For YbSe (rock salt), the share of Se replaced by S is varied until the density reaches 8.462 g/cm³ within 0.030 g/cm³. All runs use r2SCAN in the unnamed code. Only the settings 0, 25, 50, 75 and 100 % are supported for runs.

A first calculation at 50 % gives 8.211 g/cm³.

The value is below the target, and the direction is not yet known. A second run is made at 75 %, giving 8.075 g/cm³.

The linear estimate from the last two runs is about 4 %. The run at 0 %, the closest available setting, gives 8.477 g/cm³.

The target of 8.462 g/cm³ is met within the tolerance after three runs.